Tuning the electron affinity of ZnCd3Se4 (Cm) through the thickness of a film with (010) faces

Using GPAW 26.7.0 with PBEsol, we search for the thickness of a film with (010) faces at which the electron affinity of ZnCd3Se4 (Cm) equals 4.196 eV to within 0.030 eV. For this question, results are available only for 4.2, 6.3, 8.4 and 10.5 Å.

Our starting point is 4.2 Å. There the result is 3.680 eV. Since the first run sat at an extreme setting and gave too low a value, only one direction is left to search. The next run used 8.4 Å. It gave 4.197 eV. The value at 8.4 Å, 4.197 eV, lies within the tolerance, and we stop here after two runs.